It is to be determined at which strain along [001] under uniaxial stress the band gap of Cs2PbO3 (Cmc2_1) is 1.51 eV, with a tolerance of 0.01 eV. PBE calculations in Quantum ESPRESSO 7.5 are used for this. Runs are possible at -1, 0, +1 and +2 % and at no other settings.

A first run was made at +2 %, giving 1.39 eV. Since the first run, at an extreme setting, gave a value that was too low, the settings on one side only are left. The next run is made with 0 %, giving 1.48 eV. Drawing a straight line through the last two results gives about -0.7 % for the target. At -1 %, the nearest setting available, 1.53 eV was found. The search is concluded without a suitable setting being found. The target, 1.51 eV, falls between the results for -1 % and 0 %, but both lie outside the tolerance. The best result is 1.53 eV, obtained with -1 %, and the target would be reached at about -0.6 % by linear interpolation.